### Search over share of Sn replaced by Si for a given Young's modulus of Sn (diamond)

This part of the data set records a search for the share of Sn replaced by Si that brings the Young's modulus of Sn (diamond) to 94.5 GPa, to within 5.0 GPa, using calculations with PBEsol in VASP. Runs can be carried out at 0, 37.5, 50, 87.5 and 100 % and at no other settings.

Starting at 100 %, the value obtained is 151.5 GPa.
The search began at one end of the settings, where the result turned out too high. Only one direction was left open after that, and the following run, at 50 %, gave 95.0 GPa.
As this lies within the tolerance of the target, the search ended at this point.